**Search over share of Se replaced by S for a chosen lattice parameter c of ZrSe2 (CdI2 type)**

The task is to find the share of Se replaced by S at which the lattice parameter c of ZrSe2 (CdI2 type) reaches 5.998 Å, within 0.020 Å. Each run is an HSE06+D3 calculation in VASP 6.6.1. Runs are available only at the following settings: 0, 25, 50, 75 and 100 %.

A first calculation at 25 % gives 6.256 Å. Too high, but a single run cannot show which way to move. The second run, at 75 %, yields 6.104 Å. The result moved toward the target but fell short, so the next run is at 100 %, further on. It gives 5.994 Å. At 100 % the value is 5.994 Å, which meets the target. The search ends after three runs. Exactly 5.998 Å would follow at about 99.1 %, by interpolation between the runs.